The share of Sb replaced by As at which SrZn2Sb2 (P-3m1) has the wanted volume per atom

Goal: find the share of Sb replaced by As at which SrZn2Sb2 (P-3m1) has a volume per atom of 21.9 Å³ (±0.2 Å³). All runs used PBEsol in VASP 6.6.1. Runs are only available at 0, 16.7, 66.7, 83.3 and 100 %.

I started at 16.7 % and got 25.7 Å³. Too high, but one run can't show which way to move. A second run at 0 %: 26.5 Å³. A straight line through the last two runs reaches the target at about 96 %. The nearest available setting is 100 %, which gives 21.9 Å³. This is within the tolerance, and the search is done.